## Search over the pressure for a target lattice parameter a of Co2CuS4 (spinel)

The question addressed here was at which pressure the lattice parameter a of Co2CuS4 (spinel) would equal 9.324 Å to within 0.010 Å. It was answered with PBEsol calculations in GPAW. The grid of settings comprised 0, 2.5, 5 and 10 GPa only.

The search began at 0 GPa, where the value was 9.349 Å. The value obtained so far was too high. Since pressure usually shortens the lattice parameters, the next run used 5 GPa, which gave 9.242 Å. The runs at 0 GPa and 5 GPa lay on either side of the target. The next calculation, at 2.5 GPa, gave 9.293 Å. The search ended without a suitable setting. The results for the neighbouring settings 0 GPa and 2.5 GPa bracketed the target of 9.324 Å, yet both lay outside the tolerance. Of the two, 0 GPa came closest, giving 9.349 Å, and a straight line between them reached the target at roughly 1.1 GPa.